### Finding the pressure that gives ZrTiNb2Si4 (Pmm2) a set lattice parameter b

The pressure is sought at which the lattice parameter b of ZrTiNb2Si4 (Pmm2) comes to 7.60 Å (tolerance 0.01 Å). Method: PBE in VASP 6.6.1. The available settings are 0, 2.5, 5 and 10 GPa, and no others.

The first run, at 0 GPa, gives 7.62 Å. The value is too high. Since pressure usually shortens the lattice parameters, the next setting is 2.5 GPa, which gives 7.60 Å. The result is close enough to 7.60 Å, so the search is complete after two runs.